Sought: the pressure at which ScZnTlC2 (P-4m2) has a volume per atom of 14.5 Å³, within 0.2 Å³. Calculations with PBE in ABINIT. Only the settings 0, 5, 10, 15 and 20 GPa are available for runs.

Run 1 at 0 GPa: 17.4 Å³. The result is too high, and pressure lowers the volume per atom. The search therefore continues with 5 GPa, giving 16.1 Å³.

The last two runs, joined by a straight line, put the target near 11.2 GPa. At 10 GPa, the closest setting available: 15.2 Å³. A straight line through the last two results points to about 13.9 GPa. The nearest setting, 15 GPa, gives 14.6 Å³. The search is complete after four runs, as this result lies within tolerance.